The task is to find the biaxial strain in the (10-10) plane at which AlAgS2 (P3m1) has a strain normal to the plane of 0.4 %, to within 0.1 %. I use r2SCAN+D3(BJ) in the unnamed plane-wave code for the runs. Runs are possible at -1, -0.5, +0.5 and +1 %, and at no settings outside this list.

The first run, at +0.5 %, gives −0.4 %. So far the result has been too low. A crystal that is stretched in a plane usually gets thinner across it, which is why I chose −1 % for the next run. The result was 0.8 %. A linear estimate from the last two runs puts the target near −0.50 %, so I run at −0.5 %, the closest setting available. It gives 0.4 %. The value is within the tolerance, which completes the search in three runs.

Below is the full list of runs described above, from first to last.

```json
[
  {"strain (%)": 0.5, "normal strain (%)": -0.4},
  {"strain (%)": -1, "normal strain (%)": 0.8},
  {"strain (%)": -0.5, "normal strain (%)": 0.4}
]
```